## Biaxial strain in the (0001) plane needed for a chosen effective hole mass in Ga7InSe7S (P3m1)

This search finds the biaxial strain in the (0001) plane for which the effective hole mass of Ga7InSe7S (P3m1) equals 0.253 mₑ within 0.004 mₑ. Calculations: r2SCAN+D3(BJ), VASP 6.6.1. We can only run the calculations at 0, +1, +2 and +3 %.

First run: 0 %, giving 0.336 mₑ. The first run used an end setting and gave a value that was too high. Only settings on one side remain. The next is +1 %, which gives 0.310 mₑ. The linear estimate is about +3.2 %. We use +3 %, the nearest setting, and obtain 0.255 mₑ. This lies within the tolerance of the target. The search took three runs.

Here are all the runs, in the order they were carried out.

```
strain (%)	hole mass (mₑ)
0	0.336
1	0.310
3	0.255
```